A target maximum zone-centre phonon frequency without LO shift among crystals of space group P4/mmm that contain oxygen

Which of 12 crystals of space group P4/mmm that contain oxygen has a maximum zone-centre phonon frequency without LO shift of 665 cm⁻¹, within 10 cm⁻¹? Calculations with rigid-ion Morse in LAMMPS, one candidate at a time, can find out.

Earlier calculations already give the bulk modulus of each candidate, as the table shows.

\begin{tabular}{lr}
\hline
candidate & bulk modulus (GPa) \\
\hline
Ba3Zr2TiO9 & 174.54 \\
BaSrGe2O6 & 193.83 \\
Ba4Zr3SnO12 & 173.69 \\
BaCaZr2O6 & 182.39 \\
SrAl2SnO6 & 195.73 \\
MgCo3O4 & 161.50 \\
Mg2ZrTiO6 & 176.28 \\
Mg3ZnO4 & 172.91 \\
Ba4CaSn5O15 & 154.66 \\
SrZnO2 & 91.88 \\
Ba2ZrGeO6 & 181.99 \\
Ba2SrZr3O9 & 180.68 \\
\hline
\end{tabular}

Previous results offer a hint for crystals of space group P4/mmm that contain oxygen: where the bulk modulus is higher, the maximum zone-centre phonon frequency without LO shift is mostly higher too.

A calculation for Ba4Zr3SnO12 opens the search and yields 829 cm⁻¹. Above the target, then. Next in line is MgCo3O4, chosen for its lower bulk modulus of 161.50 GPa, and it gives 641 cm⁻¹. To bring the value up, a crystal with a higher bulk modulus is chosen: Mg3ZnO4, at 172.91 GPa. It gives 668 cm⁻¹. This crystal fits, and the search ends here.